How I found the biaxial strain in the (0001) plane for a chosen density in TaSi2Ge2C (P3m1)

Here the goal is a density of 6.21 g/cm³ for TaSi2Ge2C (P3m1), to within 0.02 g/cm³, by adjusting the biaxial strain in the (0001) plane. I did the calculations with PBE in VASP. Runs are only possible at -4.5, -3, -1.5 and 0 %, so I'll stick to those.

At 0 % the first calculation gives 6.07 g/cm³.

So far the value is too low. We know that stretching a crystal usually lowers its density, so the next setting I tried was −1.5 %. It gave 6.20 g/cm³. Since this is within the tolerance, I ended the search here.